At what biaxial strain in the (0001) plane does RuMo (WC type) reach a volume per atom of 14.16 Å³, within 0.02 Å³? I worked it out with PBEsol calculations in VASP. The only settings I can do runs at are -0.8, 0, +0.8 and +1.6 %.

My first run was at +1.6 %, which gives 14.61 Å³. At this point the value is too high. Since stretching a crystal usually gives it more volume, I moved to +0.8 %, which gave 14.46 Å³. From a linear estimate on the last two runs, the target should be at about −0.80 %. I went with −0.8 %, the nearest option, and it gives 14.15 Å³. This is close enough to 14.16 Å³, so no further runs were needed.